The task is to tune the biaxial strain in the (001) plane for Zn2SiGeN4 (P2_1) until its strain normal to the plane is 1.2 %, give or take 0.2 %. Each run is a MACE-MPA-0 calculation in MACE. The available settings are -3, -1.5, +1.5 and +3 %. No other values can be run.

We start at +3 %. The result is -1.9 %. The value so far is too low. Since a crystal that is stretched in a plane usually gets thinner across it, the next setting is +1.5 %. It gives -1.0 %. Draw a straight line through the last two points. It hits the target near -2.2 %. The next run is at -1.5 % and gives 1.1 %. Close enough. The search stops after three runs.

All runs so far are collected in the table below, in order.

```
strain (%)  normal strain (%)
3                        -1.9
1.5                      -1.0
-1.5                      1.1
```